# Tuning the maximum zone-centre phonon frequency without LO shift of Si2Sn (I-4m2) by biaxial strain in the (110) plane

At which biaxial strain in the (110) plane does the maximum zone-centre phonon frequency without LO shift of Si2Sn (I-4m2) equal 446.88 cm⁻¹, within 0.90 cm⁻¹? PET-MAD-S 1.6 calculations in UPET are used to answer this. Runs are available at -1.6, -0.8, 0, +0.8 and +1.6 % and at no intermediate or further settings.

The first calculation is done at -1.6 % and gives 451.87 cm⁻¹. With the first run at the edge of the range giving too high a value, the search could only move in one direction. -0.8 % was therefore used next and gave 446.56 cm⁻¹. The result is within the tolerance, which ends the search. In total, two runs were needed. By interpolation between the runs, the value 446.88 cm⁻¹ corresponds to about -0.848 %.